## Finding a crystal with a set density of states near the Fermi level among crystals that contain ruthenium

I search 13 crystals that contain ruthenium for a density of states near the Fermi level of 0.69 states/eV per atom ± 0.05 states/eV per atom, calculating one candidate after another with PBE in GPAW. The crystal structures were relaxed beforehand with PBEsol.

The table shows the mean atomic mass, which is known for all candidates.

| candidate | structure | mean atomic mass (u) |
|---|---|---|
| TaRuSn2O6 | Fm-3m | 61.54 |
| NbAl2Ru | I-4m2 | 61.98 |
| Cd6PtRuC2 | P4/mmm | 99.46 |
| IrRu | WC type | 146.64 |
| NbRu | WC type | 96.99 |
| PtRu3 | Immm | 124.57 |
| RuBiO3 | cubic perovskite | 71.61 |
| CoNiRu | I4mm | 72.90 |
| La2AlRuO6 | I4/m | 50.19 |
| Sr2HfRuO6 | I4/m | 55.08 |
| TiRuPb2O6 | I4/m | 65.93 |
| SrRu2PbO6 | Fm-3m | 59.30 |
| RuGe2 | fluorite | 82.11 |

For crystals that contain ruthenium, earlier results show mean atomic mass and density of states near the Fermi level mostly rising together: a higher mean atomic mass usually means a higher density of states near the Fermi level. I pick candidates accordingly. The search begins with TiRuPb2O6, with a density of states near the Fermi level of 0.27 states/eV per atom. That is too low, so I turn to a crystal with a higher mean atomic mass: NbRu, at 96.99 u. It gives 1.19 states/eV per atom. A linear estimate places the target at about 80.11 u in mean atomic mass. Among the remaining crystals, RuGe2 (82.11 u) is nearest. Its result is 0.81 states/eV per atom. Drawing a straight line through the last two points, I expect the target at a mean atomic mass of roughly 77.41 u. I pick CoNiRu (72.90 u) and get 1.41 states/eV per atom. CoNiRu moved the result further from the target, so the mean atomic mass alone is not a reliable guide. With the result too high, RuBiO3 is chosen next for its lower mean atomic mass of 71.61 u. It gives 0.71 states/eV per atom. This is the crystal I was looking for, so the search ends here.